The aim is to identify the biaxial strain in the (0001) plane for which the minimum direct gap of Ga7InP8 (P3m1) equals 0.74 eV to within 0.02 eV. This is addressed by calculations with GPAW at the revPBE level. The crystal structures were relaxed beforehand with LDA. Only the settings 0, +1, +2 and +3 % could be sampled in the runs.

At 0 %, a value of 1.09 eV is obtained. Since the value at the extreme setting used first was too high, the search was continued on the only remaining side, with +1 %. A value of 0.97 eV was obtained.

Assuming a linear dependence between the last two points, the target would be reached at about +2.9 %. At +3 %, the nearest setting available, 0.73 eV is obtained. The result therefore agrees with the target of 0.74 eV within the tolerance, so no further runs were made. In total, three runs were required.